I search for the biaxial strain in the (100) plane that gives CoCuSi2 (Pmn2_1) a density of 5.94 g/cm³, within 0.01 g/cm³. The runs use PBE in GPAW. I can run the calculations at -2.25, -1.5, -0.75 and 0 % and at no other settings.

The first result, at 0 %, is 5.87 g/cm³. At this point the result is too low, and stretching a crystal usually lowers its density. That points to -1.5 %, and the run there gives 5.94 g/cm³. It falls within the tolerance, which ends the search after two runs.